## Screening crystals that contain aluminium for a target effective electron mass

The goal is an effective electron mass of 1.015 mₑ, to within 0.040 mₑ, among 16 crystals that contain aluminium. Candidates are calculated one after another with PBEsol in SIESTA.

For every candidate, the minimum direct gap is already available from previous calculations and is listed below.

| candidate | minimum direct gap (eV) |
|---|---|
| Al5As4P (R3m) | 2.0 |
| AlAuS2 (I-42d) | 1.0 |
| ZnAl2S4 (spinel) | 2.4 |
| ScAl2InN4 (R-3m) | 2.3 |
| Al4SbAs3 (P-43m) | 0.7 |
| Al7InN8 (Cm) | 2.8 |
| ScAl7N8 (Cm) | 4.0 |
| LiAlSn2O6 (R3) | 2.3 |
| YScAl2O6 (I-42m) | 3.0 |
| Al5As2P3 (R3m) | 2.1 |
| LuScAl2O6 (I-42m) | 3.0 |
| AlPSe4 (I-4) | 1.5 |
| ScAl3B2N6 (Cm) | 1.6 |
| AlGa3InP5 (R3m) | 1.1 |
| Al4SeC2S (I-4) | 1.4 |
| LuTa2AlSe8 (Cm) | 0.4 |

Among crystals that contain aluminium, a larger minimum direct gap has mostly gone with a larger effective electron mass in earlier results, and the search uses this.

Al4SbAs3 comes first and gives 0.139 mₑ.

Below the target. Next is ZnAl2S4, whose minimum direct gap is larger at 2.4 eV, with a result of 0.395 mₑ.

The result is below the target. We move to a larger minimum direct gap and take ScAl7N8 (4.0 eV), which gives 1.134 mₑ.

The value exceeds the target, so the next candidate has a smaller minimum direct gap. YScAl2O6, at 3.0 eV, gives 1.026 mₑ.

That is the crystal sought. Search complete after four runs.